Which of 10 crystals that contain barium has a maximum zone-centre phonon frequency without LO shift of 244.98 cm⁻¹, within 20.00 cm⁻¹? We calculate the maximum zone-centre phonon frequency without LO shift for one candidate at a time, with PBEsol in the unnamed code. Each candidate's mean atomic mass is known in advance. It is listed below.

| candidate | structure | mean atomic mass (u) |
|---|---|---|
| Ba2TiTaO6 | Fm-3m | 59.95 |
| BaSrTiNbO6 | F-43m | 46.17 |
| BaSe3 | C2/m | 93.56 |
| BaMgAgGe2 | I-4m2 | 82.95 |
| Ba2SnO4 | Pnma | 65.34 |
| Ba4ClF7 | Pm | 59.81 |
| BaCuGe3 | I4mm | 83.75 |
| Ba3Zr2PbO9 | P-3m1 | 63.04 |
| BaZr2PbO6 | P4/mmm | 62.30 |
| BaZrAl2O6 | P4/mmm | 37.85 |

Earlier results hold a useful hint for crystals that contain barium. Those with a higher mean atomic mass tend to have a lower maximum zone-centre phonon frequency without LO shift. So the mean atomic mass guides the search.

We start with Ba2SnO4. The result is 694.29 cm⁻¹. The value is above the target. Next comes BaSe3, whose mean atomic mass is higher at 93.56 u. The result is 170.01 cm⁻¹. A linear estimate through the two most recent results gives a mean atomic mass of about 89.52 u. Of the candidates still available, BaCuGe3 lies nearest at 83.75 u, and its result is 206.21 cm⁻¹. The value is below the target. Next comes BaMgAgGe2, whose mean atomic mass is lower at 82.95 u. The result is 249.89 cm⁻¹. So this is the crystal we were looking for.